We want the pressure at which Zn3Cd2SeS4 (R3m) has a mean nearest-neighbour distance of 2.395 Å, within 0.001 Å. The calculations for this are done with PET-MAD-S 1.6 in UPET. One practical point before we go on: calculations can be done only at 0, 0.5, 1 and 1.5 GPa.

Our first run is at 0 GPa. It gives 2.407 Å.

Our result is too high, so we need to move the setting. We know that pressure usually brings the atoms closer together. That points us to 0.5 GPa, which gives 2.401 Å.

Following a straight line through the last two runs, the target should be at about 1.00 GPa. So we try 1 GPa, the nearest available setting, and get 2.395 Å.

Good, that lies within the tolerance of the target value. The search ends here.